Using PET-OMat-S in UPET, I searched for the strain along [001] under uniaxial stress at which the calculated mean nearest-neighbour distance of HfO2 (P4_2/nmc) equals 2.0670 Å to within 0.0007 Å. Calculations can be carried out only at the following settings: -2, -1, 0, +1 and +2 %.

My first run used 0 % and gave a value of 2.0603 Å. With the result below the target and no direction yet known, I tried -1 % next, which gave 2.0638 Å. The last two runs, joined by a straight line, point to about -1.9 %. At -2 %, the closest available setting, I obtained 2.0674 Å. This lies within the tolerance around the target of 2.0670 Å, so I ended the search after three runs.